Calculations with PBE, run in VASP 6.6.1, were set up to find the biaxial strain in the (001) plane at which the strain normal to the plane of FeNi3B3 (Cc) reached 0.8 %, give or take 0.1 %. Only a fixed set of settings was available for the simulations: -1.6, -0.8, +0.8 and +1.6 %.

A first calculation at -1.6 % yielded 1.5 %.

The value so far was too high. Since a crystal that is stretched in a plane usually gets thinner across it, the next run used +0.8 %, which gave -0.7 %.

A straight line through the last two runs reached the target at about -0.84 %. The nearest available setting was -0.8 %, which gave 0.7 %.

That settled it. The result lay within the tolerance, and three runs had been enough.